# Crystals that contain oxygen with a given density

The search seeks, among 11 crystals that contain oxygen, one with a density of 8.038 g/cm³ to within 0.100 g/cm³, calculating each candidate in turn with PBE+D3(BJ) in VASP 6.6.1. Known values of mean atomic mass for the candidates are as follows.

```
candidate,structure,mean atomic mass (u)
Ba7Ti8O24,P1,44.31
CdO,rock salt,64.20
Ga2O3,R-3c,37.49
LiNbO3,R-3,29.57
SnO,CsCl type,67.35
LiNbO3,R3c,29.57
HfO2,fluorite,70.16
CuO,C2/c,39.77
CuO,Cccm,39.77
CoO,WC type,37.47
SnO2,fluorite,50.24
```

For crystals that contain oxygen, earlier results indicate that the density mostly rises with the mean atomic mass: a higher mean atomic mass usually means a higher density. This informs the selection.

Starting with Ba7Ti8O24, the result is 5.459 g/cm³.

To raise the result, CdO, with a higher mean atomic mass of 64.20 u, is calculated next: 8.010 g/cm³.

This meets the target of 8.038 g/cm³ within the tolerance, so the crystal is the one looked for.